## Finding the right strain along [010] under uniaxial stress for a chosen minimum direct gap in Ba2SI2 (Ibam)

Calculations with PBE, run in GPAW, are used to find the strain along [010] under uniaxial stress that brings the minimum direct gap of Ba2SI2 (Ibam) to 2.817 eV, allowing 0.010 eV either way. Only certain settings are open to the calculations here, namely -3, -1.5, 0, +1.5 and +3 %.

The first run, at 0 %, gives 2.753 eV.

The result lies below the target. To learn which way to move, we need a second point, so the next run is at +3 %. It comes out at 2.657 eV.

The linear estimate from the two latest runs is about -2.0 %. Running at -1.5 %, the nearest possible setting, gives 2.816 eV.

That lies within the tolerance, and no further runs are needed.